We have 10 crystals of space group Pmm2 that contain phosphorus and want one whose longitudinal speed of sound is 3.783 km/s, give or take 0.100 km/s. The longitudinal speed of sound is calculated with MACE at the MACE-MPA-0 level, one crystal at a time. Earlier calculations give the mean nearest-neighbour distance for every candidate, as shown here.

\begin{tabular}{lr}
\hline
candidate & mean nearest-neighbour distance (Å) \\
\hline
Al4As3P & 2.4308 \\
Al3B3AsP5 & 2.1198 \\
In4SbAs2P & 2.6526 \\
Al4SbAs2P & 2.4692 \\
GaTlAsP & 2.4901 \\
ZnSnSbP & 2.5251 \\
Ga2In2SbAsP2 & 2.5148 \\
Ta2WMoP4 & 2.4574 \\
Ga4SbAs2P & 2.4560 \\
AlInSbP & 2.5287 \\
\hline
\end{tabular}

A helpful pattern from earlier results on crystals of space group Pmm2 that contain phosphorus is that a larger mean nearest-neighbour distance usually comes with a lower longitudinal speed of sound. We follow it when choosing.

Our first calculation is for ZnSnSbP, and it gives 3.990 km/s. Since the value is too high, we look for a larger mean nearest-neighbour distance. AlInSbP has 2.5287 Å, and its result is 4.626 km/s. For AlInSbP, the result moved away from the target, not towards it. The mean nearest-neighbour distance clearly does not tell the whole story, so the search goes on. We are above the target, so we go to In4SbAs2P, whose mean nearest-neighbour distance is larger at 2.6526 Å. This gives 3.880 km/s. The result is near enough to 3.783 km/s, and this crystal is the one we wanted.